Setting biaxial strain in its plane to reach a chosen band gap in Al2GaIn3Se6 (single layer)

The band gap of Al2GaIn3Se6 (single layer) is to be brought to 1.74 eV, within 0.01 eV, by adjusting the biaxial strain in its plane. All runs use WC in GPAW. Only the settings 0, +0.75, +1.5 and +2.25 % are accessible to the calculations.

At 0 %, the initial calculation yields 1.76 eV.

An extreme setting was used for the first run, and the resulting value exceeded the target. The remaining settings all lie on one side of it. Of these, +1.5 % came next and gave 1.64 eV.

The results at 0 % and +1.5 % enclose the target. The next run, at +0.75 %, gives 1.74 eV.

This meets the target within the tolerance. The search concludes after three runs.